Our question is this: which share of Na replaced by K brings the Debye temperature of NaH (rock salt) to 430 K, to within 9 K? To find out, we run calculations with PBE in GPAW. One practical point before we go on: calculations can be done only at 0, 25, 50, 75 and 100 %.

For a start, we try 0 %, which gives 505 K. Here is what we know so far: the first run used the end of the range, and its value is too high. The remaining settings all lie on one side of it. Trying 25 % next, we get 430 K. Good, that lies within the tolerance of the target value. The search ends here.